At which biaxial strain in the (0001) plane does the mean nearest-neighbour distance of C (P6_3/mmc) reach 1.426 Å, within 0.001 Å? We answer this with GFN1-xTB calculations in tblite 0.8.0. The available settings are 0, +0.5, +1 and +1.5 %. Runs at any other setting are not possible.

We begin with 0 % and obtain 1.419 Å.

The last run gives a value that is too low. The next setting follows from the fact that stretching a crystal usually moves its atoms apart. It is +0.5 %, and it gives 1.426 Å. This is close enough to 1.426 Å. The search ends after two runs.